The task is to find, among 11 single layers, a crystal whose ionisation energy is 8.09 eV within 0.10 eV. Each candidate is calculated in turn with LDA, using ABINIT. Before these calculations, all structures were relaxed with a different method, PBE. Earlier calculations give the band gap of each candidate:

| candidate | band gap (eV) |
|---|---|
| InTe | 1.2 |
| PbI2 | 2.4 |
| InI | 2.0 |
| InS | 1.5 |
| CdI2 | 2.3 |
| CdSiCl6 | 3.6 |
| CdSnCl6 | 2.8 |
| SnI2 | 1.9 |
| CdGeCl6 | 2.4 |
| InCl | 2.6 |
| InSe | 1.2 |

The choice of candidate rests on a trend from earlier results for single layers. Those with a larger band gap mostly show a higher ionisation energy.

For the first candidate, SnI2, the result is 6.25 eV. Too low, so we move to a larger band gap. For CdSnCl6, with 2.8 eV, the result is 8.14 eV. This crystal is the one sought, and the search ends.